Using CP2K 2026.2 at the LDA level, we calculate the minimum direct gap of 13 crystals that contain aluminium one at a time until a value of 1.27 eV, within 0.04 eV, is found.

The mean nearest-neighbour distance of each candidate, known from earlier calculations, is listed below.

```
candidate,structure,mean nearest-neighbour distance (Å)
ScAl2In2N5,R3m,1.9637
Al3GaSe6,Cm,2.4219
Al2PN,P-4m2,2.0754
Sc2AlInN4,P-4m2,2.0223
Al2Ga4As3P3,P-4m2,2.3749
AlBP2,P3m1,2.0659
Al6AsP5,P-4m2,2.3606
ScAlIn4N6,P3m1,2.0572
AlB3As4,P-43m,2.1364
Sc2Al2GaP5,Imm2,2.3831
Ga3AlAs4,P-43m,2.4336
AlGa2InO6,Cm,1.8801
AlIn3N4,R-3m,2.2219
```

Earlier results for crystals that contain aluminium indicate that those with a larger mean nearest-neighbour distance mostly have a smaller minimum direct gap, and this trend guides the choice of candidates.

AlGa2InO6 is calculated first and gives 2.28 eV. The result is above the target, so Al6AsP5, with a larger mean nearest-neighbour distance of 2.3606 Å, is calculated next and gives 1.39 eV. Joining the two most recent results with a straight line indicates a mean nearest-neighbour distance of roughly 2.4254 Å. Al3GaSe6, at 2.4219 Å, is the closest remaining choice and returns 1.16 eV. A linear estimate based on the two latest results gives a mean nearest-neighbour distance of about 2.3926 Å. The closest remaining crystal, Sc2Al2GaP5 (2.3831 Å), yields 1.04 eV. Contrary to expectation, Sc2Al2GaP5 takes the result further from the target. The mean nearest-neighbour distance is thus not all that matters, and the search proceeds. With the value too low, a smaller mean nearest-neighbour distance is sought, and Al2Ga4As3P3 (2.3749 Å) is selected. It returns 1.27 eV. The result agrees with 1.27 eV within the tolerance, so this crystal is the one sought.